The task is to find, among 8 crystals of space group I4/mmm that contain mercury, a crystal whose formation energy is -0.37 eV/atom, allowing a deviation of 0.07 eV/atom. We calculate the candidates one after another with PBEsol in Quantum ESPRESSO 7.5. Earlier calculations have already given the mean nearest-neighbour distance of every candidate. These values are collected in the following table.

| candidate | mean nearest-neighbour distance (Å) |
|---|---|
| InHg2 | 3.141 |
| Cs2HgO2 | 2.315 |
| K2HgCl2F2 | 2.391 |
| Ba2Hg | 3.508 |
| Hg5Te4Se | 2.906 |
| SrHg2As2 | 2.841 |
| Mg2HgO3 | 2.117 |
| Rb2HgO2 | 2.275 |

For crystals of space group I4/mmm that contain mercury, earlier results suggest a simple rule: where the mean nearest-neighbour distance is larger, the formation energy is mostly higher as well. We let this rule guide the search. Our starting candidate is Hg5Te4Se, whose formation energy is found to be -0.06 eV/atom. Because this is too high, the next run is for SrHg2As2, a crystal with a smaller mean nearest-neighbour distance (2.841 Å). It yields -0.37 eV/atom. Since the value lies within the tolerance, this is the crystal we set out to find. In total the search required two runs.